The question is at which biaxial strain in the (100) plane the density of states near the Fermi level of Hf2Ge (I4/mcm) comes to 0.367 states/eV per atom, within 0.005 states/eV per atom. It was answered by calculations with PBEsol using VASP 6.6.1. Only the values -1.5, 0, +1.5 and +3 % can be sampled in the calculations.

At 0 %, the first calculation yielded 0.389 states/eV per atom. As the value was too high and the direction of change was not yet known, a second run was made at −1.5 %. It gave 0.369 states/eV per atom. As this falls within the tolerance, no further settings were examined.